Calculations with rev-vdW-DF2 in Quantum ESPRESSO, performed for one candidate at a time, were used to find which of 11 crystals that contain selenium has a minimum direct gap of 1.48 eV, within 0.05 eV. The mean nearest-neighbour distance of each candidate, known from earlier calculations, is listed in the following table.

```json
[
  {"candidate": "InSe", "structure": "R3m", "mean nearest-neighbour distance (Å)": 2.6707},
  {"candidate": "W2Se3S", "structure": "Cm", "mean nearest-neighbour distance (Å)": 2.4786},
  {"candidate": "Ge2Bi2Se5", "structure": "P-3m1", "mean nearest-neighbour distance (Å)": 2.8455},
  {"candidate": "Se2C", "structure": "Cmce", "mean nearest-neighbour distance (Å)": 1.7048},
  {"candidate": "PbSe", "structure": "rock salt", "mean nearest-neighbour distance (Å)": 3.0841},
  {"candidate": "Ge2SbSe2I3", "structure": "Cmcm", "mean nearest-neighbour distance (Å)": 2.8464},
  {"candidate": "Ge2SbAsSe5", "structure": "P3m1", "mean nearest-neighbour distance (Å)": 2.7675},
  {"candidate": "Ge3PbSe3S", "structure": "Pm", "mean nearest-neighbour distance (Å)": 2.5599},
  {"candidate": "MoSe2", "structure": "P6_3/mmc", "mean nearest-neighbour distance (Å)": 2.5327},
  {"candidate": "W2SeS3", "structure": "Pm", "mean nearest-neighbour distance (Å)": 2.4360},
  {"candidate": "Mo4Te2Se3S3", "structure": "P3m1", "mean nearest-neighbour distance (Å)": 2.5246}
]
```

In earlier results for crystals that contain selenium, those with a larger mean nearest-neighbour distance were mostly found to have a smaller minimum direct gap, and the candidates were selected accordingly. For Mo4Te2Se3S3, the first candidate, the calculated minimum direct gap is 0.78 eV. Next, W2SeS3 was chosen for its smaller mean nearest-neighbour distance of 2.4360 Å, since the previous value was too low. It yields 1.54 eV. Following the linear estimate of about 2.4430 Å for the mean nearest-neighbour distance, the next candidate was W2Se3S (2.4786 Å), which yields 1.37 eV. With the results in hand and the search rule applied, the wanted crystal is expected to have a mean nearest-neighbour distance between 2.4360 Å and 2.4786 Å. Among the candidates not yet tried, none lies in that range, and the search therefore ends here. The closest value was found for W2SeS3, namely 1.54 eV.